The question was what biaxial strain in the (0001) plane brings the density of Ag (hcp) to 10.55 g/cm³, give or take 0.03 g/cm³. I searched for the answer with PBEsol in VASP. Runs are possible only at -1.5, 0, +1.5 and +3 %.

I began with 0 %, which gave 10.73 g/cm³. The value so far was too high. Since stretching a crystal usually lowers its density, I knew which side to go to, and the next run at +3 % gave 10.35 g/cm³.

A straight line through the last two runs reaches the target at about +1.4 %. The nearest setting I could use was +1.5 %, and it gave 10.54 g/cm³. This is close enough to 10.55 g/cm³, and the search ended with that run.